At which biaxial strain in the (0001) plane does the volume per atom of NbMoTe4 (P-6m2) reach 27.312 Å³, within 0.070 Å³? This question is answered by calculations with rev-vdW-DF2 in VASP. Only the settings 0, +1.2, +2.4 and +3.6 % can be used in the calculations.

Starting at 0 %, the value comes out as 25.869 Å³. It is known that stretching a crystal usually gives it more volume. With the present value too low, the search therefore continues with +1.2 %, and the result is 26.303 Å³. According to a straight line through the last two points, the target lies at roughly +4.0 %. At +3.6 %, the nearest available setting, the value is 27.277 Å³. This agrees with the target of 27.312 Å³ within the tolerance, which concludes the search after three runs.